Matching a wanted bulk modulus within crystals that contain phosphorus

The task is to find, among 10 crystals that contain phosphorus, a crystal whose bulk modulus is 15 GPa within 3 GPa. Calculations with PBEsol in VASP treat one candidate after another. The candidates and their mean nearest-neighbour distances, as found in earlier calculations, are these:

| candidate | structure | mean nearest-neighbour distance (Å) |
|---|---|---|
| CaCd2SbP | P3m1 | 2.7833 |
| Ga3AsPN | Imm2 | 2.2082 |
| K4BeP2 | R-3m | 2.7201 |
| TiCoP | half-Heusler | 2.3334 |
| In6SbAs2P3 | P-4m2 | 2.5988 |
| Na6AsPSe8 | P-4 | 2.5409 |
| Al4AsP3 | Pm-3m | 2.5451 |
| Y4AsP3 | Pm-3m | 2.8202 |
| K3P | Fm-3m | 3.4030 |
| SrLiGaP2 | I-4m2 | 2.6016 |

Earlier results for crystals that contain phosphorus show that those with a larger mean nearest-neighbour distance mostly have a lower bulk modulus. This guides the choice among the candidates. We begin with In6SbAs2P3. Its bulk modulus comes out as 58 GPa. The last value is too high. A larger mean nearest-neighbour distance points to Y4AsP3, at 2.8202 Å, which gives 89 GPa. The result for Y4AsP3 moved away from the target, against the rule of thumb. So the mean nearest-neighbour distance is not all that counts, and the search continues. Since the value exceeds the target, K3P follows, with a larger mean nearest-neighbour distance of 3.4030 Å. It yields 17 GPa. The search stops here, since this crystal meets the requirement. It took three runs.